Among 10 crystals that contain magnesium, one is sought whose band gap is 0.46 eV, within 0.10 eV. Each candidate is calculated in turn, using PW91 in GPAW. The structures used here come from an earlier relaxation with PBEsol. For each candidate, the known mean atomic mass is listed below.

\begin{tabular}{lrr}
\hline
candidate & structure & mean atomic mass (u) \\
\hline
MgGeO2 & R-3m & 32.2 \\
MgPbTeSe & R3m & 109.5 \\
MgZnCd2As2I2 & Pm & 89.8 \\
NaMgHI2 & P2/m & 60.4 \\
MgZn2Au & Heusler & 88.0 \\
Mg6Te2SeS3 & P3m1 & 48.0 \\
NaMgPt4 & P-6 & 137.9 \\
MgZn2S3 & I-4m2 & 41.9 \\
Mg2CuO3 & Immm & 26.7 \\
MgCO3 & R-3c & 16.9 \\
\hline
\end{tabular}

Earlier work on crystals that contain magnesium gives a rule. A higher mean atomic mass mostly means a smaller band gap. The search follows this rule. The first candidate is MgGeO2. Its band gap comes out as 1.02 eV. This is too high. So the next candidate should have a higher mean atomic mass. It is Mg6Te2SeS3, with a mean atomic mass of 48.0 u. It gives 1.49 eV. The value for Mg6Te2SeS3 does not follow the rule of thumb. It moved away from the target. Other factors besides the mean atomic mass matter. The search continues. As the result is too high, NaMgHI2 was taken next because of its higher mean atomic mass, 60.4 u, and it gives 2.37 eV. The result for NaMgHI2 moved away from the target. This goes against the rule of thumb. So the mean atomic mass is not all that counts. The search goes on. Since the value is too high, the next candidate is MgPbTeSe, whose mean atomic mass is higher (109.5 u). Result: 0.46 eV. That matches the target. No further crystal needs to be checked.